**Candidates among crystals of space group Pm for a wanted effective hole mass**

The target was an effective hole mass of 0.6 mₑ, within 0.1 mₑ. The candidates were 8 crystals of space group Pm. I calculated one at a time, with r2SCAN+rVV10 in the unnamed code. I didn't relax the structures with the method used here. They had been relaxed with rVV10 beforehand.

From earlier calculations, the candidates have the following band gaps.

| candidate | band gap (eV) |
|---|---|
| Sn4Te2SeS | 0.74 |
| WMo3O12 | 1.70 |
| Cr3WO12 | 1.32 |
| Ge4Te2SeS | 0.86 |
| Pb4Te2SeS | 0.78 |
| Bi4Se3S3 | 1.34 |
| Ge3SnSe2S2 | 1.25 |
| Ge6Sn2Te3Se5 | 0.70 |

The choice follows a trend seen for crystals of space group Pm: where the band gap is larger, the effective hole mass is mostly larger too.

The first run was for Ge6Sn2Te3Se5. It gave an effective hole mass of 0.3 mₑ. That falls short. A crystal with a larger band gap should help, so I ran Pb4Te2SeS, whose band gap is 0.78 eV. It gave 0.2 mₑ. With Pb4Te2SeS the result moved the wrong way. So band gap isn't the only factor. I continued from there. As the value falls short of the target, a crystal with a larger band gap is chosen next. This is Ge3SnSe2S2, at 1.25 eV, and the result is 0.5 mₑ. That matches 0.6 mₑ within the tolerance. This is the one. It took three runs.